### Which of the crystals that contain niobium came closest to the wanted density

Which of 12 crystals that contain niobium had a density of 9.0 g/cm³, within 0.2 g/cm³? To find out, we calculated the density of one candidate at a time, using PET-OMat-S in UPET.

We already had the mean atomic mass of all candidates, as shown in the table below.

| candidate | structure | mean atomic mass (u) |
|---|---|---|
| Nb2CN | R-3m | 53 |
| NbVN2 | Imm2 | 43 |
| Hf3NbN4 | R-3m | 86 |
| Ta2NbCN2 | Pm | 82 |
| HfNbO4 | P4/mmm | 56 |
| Nb4N5 | I4/m | 49 |
| Nb2C | Fd-3m | 66 |
| Hf2TiNb2C2N3 | Imm2 | 66 |
| ZrTaNb2N4 | P4mm | 64 |
| NbB | rock salt | 52 |
| TiNb2N3 | P-3m1 | 46 |
| ZrNb7N8 | P2/m | 53 |

We used a trend seen in earlier results for crystals that contain niobium: those with a higher mean atomic mass mostly had a higher density. This guided which candidate we picked.

We started with Ta2NbCN2. Its density was 11.6 g/cm³. We were above the target. Following the rule of thumb, we tried HfNbO4, whose mean atomic mass of 56 u is lower. The result was 8.6 g/cm³. A straight line through the last two results put the target at a mean atomic mass of about 59 u. Of the candidates left, ZrTaNb2N4 came nearest (64 u), and it gave 9.5 g/cm³. The results and the rule behind the search told us that the wanted crystal should have a mean atomic mass between 56 u and 64 u. Since no candidate we had not yet tried lay in that range, we stopped there. Of the crystals we computed, HfNbO4 came closest, with a value of 8.6 g/cm³.